ScAl2GaO6 (R3): the biaxial strain in the (0001) plane that gives a wanted volume per atom

Using Quantum ESPRESSO and PBEsol, we sought the biaxial strain in the (0001) plane at which the volume per atom of ScAl2GaO6 (R3) comes to 9.493 Å³, with a tolerance of 0.010 Å³. No setting other than -2.25, -1.5, -0.75 and 0 % can be run.

At -2.25 %, the starting value is 9.310 Å³. The value so far is too low. Since stretching a crystal usually gives it more volume, the next setting is -0.75 %, which gives 9.491 Å³. That is within tolerance, so no further run is needed. The search took two runs.